Using LDA in VASP, we search for the biaxial strain in the (001) plane that gives CdSb (Pbca) a mean nearest-neighbour distance of 2.765 Å, within 0.002 Å. Calculations were possible only at -1.5, -0.75, 0, +0.75 and +1.5 %.

The search begins at 0 %, with a result of 2.773 Å. The value so far is too high. Since stretching a crystal usually moves its atoms apart, the next setting should lie on the side that corrects this, so we try −0.75 %, which gives 2.764 Å. The result is within the tolerance, so the search is complete after two runs in total. If we interpolate between the runs, a value of exactly 2.765 Å would lie near −0.667 %.